**Determination of the shear strain between [001] and [010] that gives MnFeNi2 (Pmmm) the required mean nearest-neighbour distance**

The question addressed here is which shear strain between [001] and [010] gives MnFeNi2 (Pmmm) a mean nearest-neighbour distance of 2.4806 Å, with a tolerance of 0.0010 Å. The answer is obtained from SevenNet-l3i5 calculations in SevenNet. Calculations are available only at the following settings: 0, +1.12, +2.25 and +3.38 %.

An initial calculation at +2.25 % yields 2.4908 Å. The target has been exceeded. A second point is needed to determine the direction, so a run at 0 % follows, giving 2.5016 Å. A straight line through the last two runs reaches the target at about +4.4 %. The nearest available setting is +3.38 %, which gives 2.4808 Å. The result matches the target within the tolerance, and the workflow stops after three runs.